# Net spin moment per atom as a selection criterion within crystals of space group P4/mmm

The question here is which of 11 crystals of space group P4/mmm has a net spin moment per atom of 0.66 μB, within 0.08 μB. The net spin moment per atom was calculated with PBE in SIESTA 5.4.2, for one candidate at a time. We did not relax the structures again. They had already been relaxed with PBEsol.

The table below gives the density of states near the Fermi level for each candidate, as obtained in earlier calculations.

| candidate | DOS within 0.2 eV of the Fermi level (states/eV per atom) |
|---|---|
| Fe2CoNi | 1.2 |
| La2MnSiO6 | 0.2 |
| FePt2Mo | 0.6 |
| CdCoPb2O4 | 0.6 |
| MnNi6Pt | 1.4 |
| Fe6CoPt | 0.6 |
| MgCoPb2O4 | 0.4 |
| MnFe5Co2Ni2 | 1.1 |
| TiNbPb2O6 | 0.2 |
| Mn6GeSnC2 | 0.7 |
| Sr2NbRuO6 | 0.3 |

The choice is guided by earlier results for crystals of space group P4/mmm: those with a higher density of states near the Fermi level mostly also have a larger net spin moment per atom. The search begins with Fe2CoNi. Its net spin moment per atom is 1.98 μB. Since the result is too high, we moved to a lower density of states near the Fermi level and calculated CdCoPb2O4 (0.6 states/eV per atom), obtaining 0.23 μB. A straight line through the last two results puts the target at a density of states near the Fermi level of about 0.7 states/eV per atom. Of the candidates left, Mn6GeSnC2 comes nearest (0.7 states/eV per atom), and it gives 0.64 μB. This crystal is the one we were looking for, and the search ends here.